We want to find the share of Pb replaced by Sn at which CdAu3Pb (P3m1) has a density of 13.958 g/cm³, give or take 0.060 g/cm³. To get there, we run PBEsol in VASP. We can only run it at 0, 33.3, 66.7 and 100 %, so those are the settings to pick from.

First try: 33.3 %, which gives 13.786 g/cm³.

That's too low, and from one run we can't tell which way to go, so we try 100 %. It gives 13.216 g/cm³.

A linear estimate based on the last two runs says about 13 %. The nearest setting we have is 0 %, giving 14.062 g/cm³.

No available setting hits the target. The results for 0 % and 33.3 %, which are next to each other, lie on either side of 13.958 g/cm³, but both fall outside the tolerance. The closest is 0 %, with 14.062 g/cm³. Linear interpolation between them gives about 13 %.